## The biaxial strain in the (001) plane required for a chosen lattice thermal conductivity at 300 K in AlP (zinc blende)

We wish to determine the biaxial strain in the (001) plane for which AlP (zinc blende) has a lattice thermal conductivity at 300 K of 106.43 W/(m K), allowing a tolerance of 0.60 W/(m K). Each trial is a calculation with PET-MAD-S 1.6, carried out in UPET 0.3.1. Calculations are available only at the following settings: -1, 0, +1 and +2 %.

We begin at 0 %, which yields 115.88 W/(m K).

The result lies above the target. To learn in which direction to move, we make a second run at −1 % and obtain 118.45 W/(m K).

The result moved away from the target. A run on the opposite side, at +2 %, yields 106.81 W/(m K).

This value is close enough to 106.43 W/(m K), and the search is complete after three runs.